Using PBE in VASP, we look through 13 crystals that contain niobium one by one for a formation energy of −0.5401 eV/atom, within 0.0900 eV/atom.

Earlier calculations provide the mean nearest-neighbour distance for every candidate, shown here.

| candidate | structure | mean nearest-neighbour distance (Å) |
|---|---|---|
| KNbO3 | C2/m | 2.10 |
| Ti2Nb2MoC5 | R-3m | 2.19 |
| NbFeSn2O6 | P4/mmm | 2.12 |
| YMg2NbO6 | Cc | 1.97 |
| NbAsO5 | P4/nmm | 1.72 |
| Ta4Nb2N3 | C2/m | 2.16 |
| NbNO | C2/m | 1.93 |
| TiTaNbNi9 | P4mm | 2.57 |
| Ti7Nb | Im-3m | 2.82 |
| TaNbC2 | C2 | 2.17 |
| ZrHfNb2Se8 | P2/m | 2.73 |
| Nb2AsN | Pc | 2.22 |
| ZrNb2MoN4 | Cm | 2.22 |

The choice is guided by earlier results for crystals that contain niobium, in which candidates with a larger mean nearest-neighbour distance mostly have a higher formation energy.

The first candidate is KNbO3, and its formation energy comes out as −2.4908 eV/atom.

The value falls short of the target, which points to a larger mean nearest-neighbour distance. The next candidate is Ti7Nb, with 2.82 Å, giving 0.0908 eV/atom.

The linear estimate from the last two results is a mean nearest-neighbour distance of about 2.64 Å. The closest remaining candidate is TiTaNbNi9, at 2.57 Å, which gives −0.2729 eV/atom.

Since the value is too high, a crystal with a smaller mean nearest-neighbour distance comes next. That is Nb2AsN, at 2.22 Å, and it yields −0.5433 eV/atom.

This crystal is the one sought, which ends the search after four runs.